Among 9 crystals of the CsCl type, the search is for a crystal with a shear modulus of 112.90 GPa, within 4.00 GPa, and the candidates are taken one by one and calculated with MEAM using LAMMPS. For each of the candidates, the mean nearest-neighbour distance is known from previous calculations, as summarised in the table that follows.

```
candidate  mean nearest-neighbour distance (Å)
TiCo                                      2.53
ZrAg                                      2.97
AlNi                                      2.49
AlCo                                      2.48
FeCo                                      2.48
MnCo                                      2.45
YMg                                       3.26
AlPt                                      2.63
LiMg                                      2.95
```

For crystals of the CsCl type, earlier results indicate that a larger mean nearest-neighbour distance mostly comes with a lower shear modulus. This relation is used to direct the search.

1. Starting with AlNi, the calculation gives a shear modulus of 72.36 GPa.
2. The result is too low, so a candidate with a smaller mean nearest-neighbour distance is needed, and AlCo, at 2.48 Å, gives 110.75 GPa.

This crystal is therefore the one that was sought, and the search ends here.